## Matching a required volume per atom within a set of crystals that contain silicon

The task: among 10 crystals that contain silicon, find one with a volume per atom of 12.0 Å³, give or take 0.5 Å³. Each candidate is calculated separately with PBEsol, using VASP 6.6.1.

The candidates and their known mean atomic mass are as follows.

| candidate | structure | mean atomic mass (u) |
|---|---|---|
| BeSiCO | Amm2 | 16.3 |
| Si7C9 | Pm | 19.0 |
| Si3Sn | R-3m | 50.7 |
| NbW2Si5Ge | Cm | 74.8 |
| Si3GeSnC3 | Pmm2 | 39.0 |
| Si3C2 | Imm2 | 21.7 |
| Si2Ge | P3m1 | 42.9 |
| Co2Pd3Pt2Si | Pm | 106.9 |
| HfTiSi2C4 | P3m1 | 41.3 |
| MgCdCu4Si2Se8 | Pm | 67.4 |

This trend holds for crystals that contain silicon in earlier results: a higher mean atomic mass mostly comes with a larger volume per atom. It helps us decide which candidate to try.

First up is Co2Pd3Pt2Si, with a result of 13.5 Å³.

Too high a result points to a lower mean atomic mass, and NbW2Si5Ge, at 74.8 u, is calculated next, yielding 14.0 Å³.

The value for NbW2Si5Ge went the wrong way. This shows that the mean atomic mass is only a rough guide. Since the result exceeds the target, the next candidate has a lower mean atomic mass. This is MgCdCu4Si2Se8 (67.4 u), which gives 21.8 Å³.

This time the rule of thumb failed: MgCdCu4Si2Se8 took us further from the target. The mean atomic mass alone does not decide the outcome. Since the result exceeds the target, the next candidate has a lower mean atomic mass. This is BeSiCO (16.3 u), which gives 9.2 Å³.

A straight line through the last two results puts the target at a mean atomic mass of about 27.7 u. Of the remaining candidates, Si3C2 comes nearest (21.7 u), and it gives 11.8 Å³.

This crystal fits the target, and the search is done.